The aim is to find the strain along [001] under uniaxial stress at which BN (zinc blende) has a density of 3.558 g/cm³ (within 0.004 g/cm³), using HISS calculations carried out with the unnamed code. Only the settings 0, +1.2, +2.4 and +3.6 % were accessible in the calculations.

The search begins at 0 %, where the result is 3.585 g/cm³. It is known that stretching a crystal usually lowers its density. With the current value too high, +2.4 % is chosen next and yields 3.529 g/cm³. A straight line through the last two runs reaches the target at about +1.2 %. The nearest available setting is +1.2 %, which gives 3.557 g/cm³. This lies within the tolerance, so the search ends here.